## Choice of a crystal among crystals that contain sulfur by mean nearest-neighbour distance

Of 10 crystals that contain sulfur, one is sought whose mean nearest-neighbour distance comes to 2.497 Å, within 0.030 Å. Each candidate is calculated in turn with optB88-vdW in CP2K.

The table lists the known mean atomic mass of every candidate.

| candidate | structure | mean atomic mass (u) |
|---|---|---|
| Ge5Se7S3 | P3m1 | 67.48 |
| TaReS4 | P-6m2 | 82.57 |
| Ge2BiSbS5 | R3m | 70.70 |
| GeBiSbS4 | R3m | 75.94 |
| BaCSIN | P2_1/m | 64.46 |
| TaNb3S8 | P-6m2 | 59.68 |
| BaS | rock salt | 84.70 |
| NaInS2 | R-3m | 50.48 |
| SF6 | Im-3m | 20.86 |
| Cd2Pb2TeS3 | R3m | 107.88 |

Earlier results for crystals that contain sulfur show that those with a higher mean atomic mass mostly have a larger mean nearest-neighbour distance. This guides the choice among the candidates.

Starting with BaS, the result is 3.208 Å.

Since the value lies above the target, TaNb3S8 is chosen next for its lower mean atomic mass of 59.68 u. It yields 2.495 Å.

The result lies within the tolerance, so this crystal is the one sought. The search took two runs.